Calculations with r2SCAN in the unnamed code serve to find the share of K replaced by Cs that brings the lattice parameter a of KNaSe (half-Heusler) to 7.858 Å, to within 0.030 Å. Calculations are available only at 0, 25, 50, 75 and 100 %, so the answer must be chosen from these settings.

At 0 %, the starting point, the result is 7.295 Å. The opening run, at the outermost setting, returned a value that is too low. The remaining candidates all lie on one side of it, so 25 % follows, with a result of 7.439 Å. From a linear estimate based on the last two runs, the target should lie near 98 %. The run at 100 %, the nearest available setting, gives 7.867 Å. The result is within the tolerance, which ends the search after three runs.